# Setting the band gap of AlSb (wurtzite): a search over biaxial strain in the (0001) plane

Search over biaxial strain in the (0001) plane for AlSb (wurtzite). Goal: band gap 1.23 eV ± 0.04 eV. Each run uses HSE06@PBE in GPAW. Structures: relaxed with PBEsol prior to these calculations. Runs are available only at 0, +0.8, +1.6 and +2.4 %.

The search begins at 0 %, with a result of 1.60 eV. Run one sat at the edge of the available settings and came out too high. With one side left to search, +0.8 % is next. Result: 1.47 eV. The last two runs, joined by a straight line, put the target near +2.28 %. The run at +2.4 %, the closest setting available, gives 1.11 eV. From a straight line through the two latest results, the target is expected near +1.87 %. At +1.6 %, the nearest setting available, the result is 1.31 eV. No setting meets the tolerance. The target 1.23 eV lies between the results of the neighbouring settings +1.6 % and +2.4 %, but neither is close enough. The closest is +1.6 %, at 1.31 eV. Linear interpolation between the two reaches the target at about +1.92 %.